Goal: which of 9 crystals that contain germanium has a minimum direct gap of 1.13 eV, within 0.03 eV? Minimum direct gap calculated one candidate at a time, with PBE in CP2K 2026.2. Note on geometry. Relaxed earlier with rev-vdW-DF2, a different method.

Known mean atomic mass for each candidate:

| candidate | mean atomic mass (u) |
|---|---|
| GeSnS2 (Pmc2_1) | 63.9 |
| YGe2SbTe5 (P3m1) | 110.4 |
| ZnGeSeS (P-6m2) | 62.3 |
| WSiGe2O8 (P3) | 40.4 |
| GeSnS2 (Pmn2_1) | 63.9 |
| Lu2Ge2O5 (P-3m1) | 63.9 |
| GeSb2Se4 (R3m) | 90.3 |
| CdGe2SnO4 (Cm) | 55.0 |
| GeSn5O6 (P4mm) | 63.5 |

For crystals that contain germanium, a higher mean atomic mass mostly goes with a smaller minimum direct gap. That is from earlier results. We use it to pick the next candidate. First calculation, Lu2Ge2O5: 0.88 eV. Too low a result points to a lower mean atomic mass, and ZnGeSeS, at 62.3 u, is calculated next, yielding 0.57 eV. Wrong direction with ZnGeSeS, despite its mean atomic mass. Keep searching. Under target, so lower mean atomic mass next. Candidate CdGe2SnO4, mean atomic mass 55.0 u. Result: 1.14 eV. This is the one. We stop here.